Which of 12 crystals of space group Imm2 that contain tellurium has a lattice parameter a of 4.588 Å, within 0.040 Å? To find out, we calculate the lattice parameter a with PBEsol in Quantum ESPRESSO 7.5, one candidate at a time. To guide the search, we can use the mean atomic mass of each candidate, which is already known and given in the table.

| candidate | mean atomic mass (u) |
|---|---|
| Cd2Hg3Te3Se2 | 137 |
| Cd4HgTe5 | 129 |
| Sc2GeTe3Se | 89 |
| Zr8Te3SeN8 | 65 |
| ZnCd2Hg2Te5 | 133 |
| Sn5TeSe2S2 | 94 |
| Mg3Te2Se | 68 |
| In2Te3 | 122 |
| MgCd2Te3 | 105 |
| MgHg2Te2S | 119 |
| Zr8TeSe3N8 | 60 |
| MgZn2Te2Se | 82 |

To choose among the candidates, we relied on a trend seen in earlier results for crystals of space group Imm2 that contain tellurium: a higher mean atomic mass mostly goes with a larger lattice parameter a.

First we calculate Mg3Te2Se, which gives 4.441 Å. That lies below the target, so we move to MgZn2Te2Se, which has a higher mean atomic mass of 82 u. The calculation gives 4.251 Å. With MgZn2Te2Se, the value went the wrong way, contrary to what the rule of thumb suggests. Evidently the mean atomic mass alone does not decide the outcome. We carry on. We need to bring the value up, so the next crystal should have a higher mean atomic mass. We pick MgCd2Te3 (105 u) and get 4.590 Å. This is the crystal we were looking for, so the search ends here after three runs.